It is to be determined which of 9 crystals that contain nitrogen reaches a band gap of 0.468 eV, with a tolerance of 0.090 eV. The calculations are run one candidate at a time in SIESTA, with PBE. All structures had been relaxed beforehand, with r2SCAN. For each candidate, the mean atomic mass is known beforehand. These values are listed here.

| candidate | mean atomic mass (u) |
|---|---|
| La2Sc2Ga2InN7 (Imm2) | 51.4 |
| Hf3MoN4 (Imm2) | 85.9 |
| Ge3N4 (I-43d) | 39.1 |
| TaNbN (P31m) | 96.0 |
| Nb5N6 (P6_3/mcm) | 49.9 |
| TaWN2 (Cm) | 98.2 |
| ScAlBN3 (P3m1) | 20.8 |
| SiGeSn4N8 (Pm) | 49.1 |
| Al3InN4 (Amm2) | 31.5 |

Previous calculations on crystals that contain nitrogen mostly show a smaller band gap for those with a higher mean atomic mass. The search was guided accordingly.

ScAlBN3 is calculated first, and its band gap comes out as 2.707 eV. The result is above the target. Hf3MoN4, whose mean atomic mass is higher (85.9 u), is calculated next, and 0.000 eV is obtained. With the result below the target, La2Sc2Ga2InN7 is calculated next, as its mean atomic mass of 51.4 u is lower. This yields 0.481 eV. Since the result lies within the tolerance of the target, the search among the crystals is ended here, after three runs.